# The lattice parameter c of NbAl3 (I4/mmm) as a function of pressure

At which pressure does the lattice parameter c of NbAl3 (I4/mmm) reach 8.412 Å, within 0.010 Å? This is answered by calculations with PBE in SIESTA. Calculations are available only at the following settings: 0, 5, 10 and 15 GPa.

We begin at 0 GPa, which yields 8.626 Å.

The value so far is too high. Since pressure usually shortens the lattice parameters, the next setting is 10 GPa, which gives 8.419 Å. This meets the target of 8.412 Å within the tolerance. The search is complete.